The goal is to find the biaxial strain in the (0001) plane that brings the volume per atom of Al2O3 (R-3c) to 8.272 Å³, with a tolerance of 0.010 Å³. Each run is an HSE06 calculation in VASP. Keep in mind that runs exist for -2.25, -1.5, -0.75 and 0 % only.

The first run, at 0 %, gives 8.469 Å³. The current value is too high. We know that stretching a crystal usually gives it more volume. That points to −1.5 % as the next setting, and it gives 8.278 Å³. This is within the tolerance, so the search ends here.